### A search of crystals of space group P-6m2 for a target Debye temperature

The task is to find, among 12 crystals of space group P-6m2, a crystal whose Debye temperature is 469.52 K, allowing a deviation of 20.00 K. We calculate the candidates one after another with MACE-MPA-0 in MACE. The following table lists the known mean atomic mass of each crystal.

| candidate | mean atomic mass (u) |
|---|---|
| Zn3Au | 98.28 |
| LuGaGe | 105.77 |
| Ti4AlAsC2 | 39.67 |
| Sc2AlInO6 | 32.77 |
| CoIrRu2 | 113.32 |
| AgAu2Sn3 | 142.99 |
| CrMoP2 | 52.47 |
| MgAg6P4 | 72.31 |
| TiCo6Mo | 62.18 |
| TaNb4C2N3 | 61.86 |
| Fe3Ni3Sn2 | 72.63 |
| CaCdAsCl | 65.72 |

To choose among the candidates, we can draw on earlier results for crystals of space group P-6m2. In these, crystals with a higher mean atomic mass mostly have a lower Debye temperature.

For the first run we choose Fe3Ni3Sn2, and obtain 337.92 K.

The result falls short of the target. Following the rule of thumb, we move to a lower mean atomic mass and calculate CrMoP2, whose mean atomic mass is 52.47 u. The result is 606.16 K.

From a straight line through the last two results we estimate a mean atomic mass of about 62.74 u. The best match among the remaining crystals is TiCo6Mo (62.18 u), for which we find 468.04 K.

Since the value lies within the tolerance, this is the crystal we set out to find. In total the search required three runs.